Searching among crystals of four elements for a prescribed Young's modulus

Calculations with SevenNet-0 in SevenNet are performed on one candidate at a time to find which of 11 crystals of four elements has a Young's modulus of 42.9 GPa, within 8.0 GPa.

The following table lists the candidates together with their formation energy, taken from earlier calculations.

| candidate | formation energy (eV/atom) |
|---|---|
| SrZrAl2O6 (P4/mmm) | -2.9355 |
| ZnCd2HgS4 (P3m1) | -0.5288 |
| MgZn5Cd2Se8 (P3m1) | -0.7474 |
| HfV3CN3 (P4mm) | -1.0421 |
| In2Au3SnBi3 (P3m1) | -0.1338 |
| Ba8ZrHfO12 (R-3) | -2.8749 |
| CuSbSO (R3m) | -0.5020 |
| CaMg7O2F12 (Pm) | -3.3263 |
| KLaHf2O6 (Pmm2) | -3.3336 |
| BaCaZr2O6 (Fm-3m) | -3.1758 |
| KTlSnF6 (P3m1) | -2.4816 |

The choice of candidates was guided by earlier results for crystals of four elements, according to which those with a higher formation energy mostly show a lower Young's modulus.

1. A value of 94.3 GPa is found for the first candidate, Ba8ZrHfO12.
2. The result lies above the target. Accordingly, HfV3CN3, whose formation energy of -1.0421 eV/atom is higher, is calculated next and gives 100.1 GPa.
3. The value for HfV3CN3 does not follow the rule of thumb and lies further from the target. Other factors besides the formation energy must therefore play a role, and the search goes on. To lower the result, a crystal with a higher formation energy is selected: In2Au3SnBi3 (-0.1338 eV/atom). Its calculation yields 20.8 GPa.
4. A straight line through the last two results places the target at a formation energy of about -0.3869 eV/atom. Of the remaining candidates, CuSbSO comes nearest (-0.5020 eV/atom) and gives 23.5 GPa.
5. The value is too low, and MgZn5Cd2Se8, having a lower formation energy of -0.7474 eV/atom, is therefore examined. It gives 46.5 GPa.

This crystal is therefore the one that was sought, and the search was concluded after five runs.